Here we search 14 films that contain fluorine for an electron affinity of 4.15 eV, to within 0.10 eV. Each candidate is calculated in turn with PBE, using VASP. Earlier calculations already give the mean nearest-neighbour distance of each candidate:

```
candidate	crystal structure	film	mean nearest-neighbour distance (Å)
CaF2(010)	Pmc2_1	4.2 Å	2.199
RbAsF6(11-20)	R-3	7.8 Å	1.928
LiF(110)	rock salt	7.2 Å	1.943
PbF2(111)	fluorite	10.4 Å	2.525
BaClF(100)	P4/nmm	8.9 Å	2.762
Na2BrF(110)	P4/mmm	11.2 Å	2.536
MgZnF4(010)	Cmmm	13.5 Å	1.995
KF(001)	rock salt	10.8 Å	2.689
RbF(001)	rock salt	17.2 Å	2.844
Na2LiF3(10-10)	P-3m1	8.2 Å	2.039
CsLaNF(11-20)	R3m	3.9 Å	2.430
SrCa2Cl2F4(110)	–	10 Å, Cl at the surface	2.488
LuF3(10-10)	P-3m1	6.7 Å	2.154
PdPtF8(100)	C2	6.7 Å	1.915
```

For films that contain fluorine, earlier data suggest the mean nearest-neighbour distance and the electron affinity mostly move in opposite directions: a larger mean nearest-neighbour distance usually means a smaller electron affinity. This steers the search.

The search opens with Na2LiF3(10-10), and the result is 1.67 eV. Below target. Next is PdPtF8(100), chosen for its smaller mean nearest-neighbour distance (1.915 Å), and it gives 8.57 eV. Joining the last two results with a straight line suggests a mean nearest-neighbour distance near 1.994 Å. Among those left, MgZnF4(010) is nearest with 1.995 Å. It comes out at 4.21 eV. This crystal fits the target, and the search ends here.